I ran PBE in GPAW to find the strain along [100] under uniaxial stress at which Al2Ru (I4/mmm) reaches a volume per atom of 14.12 Å³. The tolerance was 0.01 Å³. At the moment the only settings I can compute are -1, 0, +1 and +2 %.

At 0 %, the first result is 14.05 Å³. Right now the value is too low. Since stretching a crystal usually gives it more volume, I moved to +1 %. The value there is 14.12 Å³. That is within the tolerance, so the search stops here.